Using tblite 0.8.0 and GFN1-xTB, we sought the biaxial strain in the (0001) plane at which the in-plane stress of TaSi4C5 (P3m1) comes to 2.7 GPa, with a tolerance of 0.6 GPa. We can run at -1.5, -0.75, +0.75 and +1.5 % and at no other setting.

A first calculation at −1.5 % yields −6.4 GPa.

The current value is too low. More stretching needs more tensile stress, so −0.75 % is the next choice, and it gives −3.1 GPa.

A straight line through the last two runs reaches the target near +0.57 %. The nearest available setting, +0.75 %, gives 3.0 GPa.

The result is within tolerance, which ends the search after three runs.